Selecting one of the tellurium-doped crystals by its gap between filled and empty levels

The aim is to find, among 15 tellurium-doped crystals, a crystal whose gap between filled and empty levels is 0.969 eV within 0.100 eV. Each candidate is calculated in turn with HSE06 in the unnamed plane-wave code.

For each candidate, the distance to the site's neighbours has been calculated before. These values are summarised in the table that follows.

```
candidate,crystal structure,defect,mean distance to neighbours (Å)
ZnIn2SnAs4,I-42m,"Te-doped, cell of 32 atoms",2.84
ZnS,P6_3mc,"Te-doped, cell of 48 atoms",2.56
SiO2,I-42d,"Te-doped, cell of 24 atoms",1.95
CdGeP2,I-42d,"Te-doped, cell of 40 atoms",2.77
Ag3AsS4,Pmn2_1,"Te-doped, cell of 32 atoms",2.71
Na2Ge3P3,C2/m,"Te-doped, cell of 48 atoms",2.70
CdSe,wurtzite,"Te-doped, cell of 36 atoms",2.96
Hg2SiGeP4,I-4,"Te-doped, cell of 40 atoms",2.76
CaF2,fluorite,"Te-doped, cell of 24 atoms",2.54
Bi2SeO2,I4/mmm,"Te-doped, cell of 25 atoms",3.58
MgO2,Pa-3,"Te-doped, cell of 48 atoms",2.40
MgSe,zinc blende,"Te-doped, cell of 54 atoms",2.74
Cu2ZnSnSe4,I-4,"Te-doped, cell of 32 atoms",2.71
MgSnAsP,I2_12_12_1,"Te-doped, cell of 32 atoms",2.83
GeO2,Pbcn,"Te-doped, cell of 24 atoms",2.10
```

For tellurium-doped crystals, earlier results link the distance to the site's neighbours to the gap between filled and empty levels. Those with a larger distance to the site's neighbours mostly have a smaller gap between filled and empty levels. The search makes use of this trend.

The first calculation, for Te-doped CaF2, gives 2.619 eV.

Since the value is too high, Te-doped CdSe is taken next for its larger distance to the site's neighbours of 2.96 Å. The result is 1.028 eV.

The crystal therefore meets the target. No further candidates were examined.